Target: mean nearest-neighbour distance of Si2GeN4 (Pm) equal to 1.778 Å within 0.009 Å, varying share of Si replaced by Sn. Method PBEsol, code VASP. There are no runs outside 0, 25, 50, 75 and 100 %, so intermediate settings cannot be checked.

At 0 % the result is 1.749 Å. Too low at the extreme setting means the remaining settings are all on one side. The next run uses 50 % and returns 1.815 Å. Fitting a line through the last two results puts the target near 22 %. I ran the nearest setting, 25 %: 1.784 Å. That is close enough to 1.778 Å to be within the tolerance, so no further runs are needed.